**Finding a crystal with a wanted change in volume per atom among point defects in crystals that contain sulfur**

Here we look for a crystal with a change in volume per atom of 5.59 %, within 0.10 %, among 15 point defects in crystals that contain sulfur. One candidate at a time is calculated with PBE+D3(BJ) using VASP. From earlier calculations we already know the distance to the site's neighbours of each candidate. The table lists them.

```
candidate    crystal structure                                                                defect  mean distance to neighbours (Å)
VMoSeS3                   P3m1                                            Fe-doped, cell of 24 atoms                             2.29
Ga3InSe3S                 P3m1                                            As-doped, cell of 32 atoms                             2.42
Ti2Se3S                   P3m1                                            Te-doped, cell of 24 atoms                             2.74
NbWS4                    P-6m2                                                                25% Sb                             3.00
ZrSnSeS3                  P3m1                                            Bi-doped, cell of 24 atoms                             2.71
Mo4Te4Se3S                P3m1                                            Sb-doped, cell of 36 atoms                             2.77
NbMoSe3S                  P3m1                                            Br-doped, cell of 24 atoms                             2.58
TaMoTe2S2                P-6m2                                            Nb-doped, cell of 24 atoms                             2.80
HfSn3S8                   P2/m                                                              12.5% As                             2.79
NbSeS                      R3m                                                               8.33% P                             2.45
WMoTeS3                   P3m1                                            Ga-doped, cell of 36 atoms                             2.73
NbWSeS3                   P3m1                                                              16.7% As                             2.58
TiSn2SeS5                 P3m1                                            As-doped, cell of 36 atoms                             2.71
TaMoS4                   P-6m2  Nb-doped, −1.2% biaxial strain in the (0001) plane, cell of 24 atoms                             2.44
Ti2Sn3Se5S5               P3m1                                                              11.1% Sb                             2.71
```

Among point defects in crystals that contain sulfur, those with a larger distance to the site's neighbours have mostly shown a larger change in volume per atom in earlier results. That rule guides the choice here.

Starting with NbSeS with 8.33% P, the calculation yields 1.28 %. This is too low, so a crystal with a larger distance to the site's neighbours is taken next: NbWS4 with 25% Sb, with 3.00 Å. It gives 5.52 %. This crystal matches the target, which ends the search after two runs.